Finding the pressure that gives Li13Sn5 (P-3m1) a chosen density

This section describes how I searched for the pressure at which the density of Li13Sn5 (P-3m1) equals 4.0 g/cm³ within 0.1 g/cm³, with calculations at the PBEsol level in the unnamed plane-wave code. Only 0, 3, 6 and 9 GPa can be used as settings.

A first run at 0 GPa results in 3.6 g/cm³. The value so far is too low. Since pressure raises the density, I moved to 6 GPa, which gave 4.2 g/cm³. Drawing a straight line through the two most recent results puts the target at roughly 4.0 GPa. The nearest setting I can use is 3 GPa. It gives 3.9 g/cm³. This is within the tolerance of the target, so I stopped the search here.

I summarize every run from this section in the following table, in the order in which it was made.

```
pressure (GPa)  density (g/cm³)
0                           3.6
6                           4.2
3                           3.9
```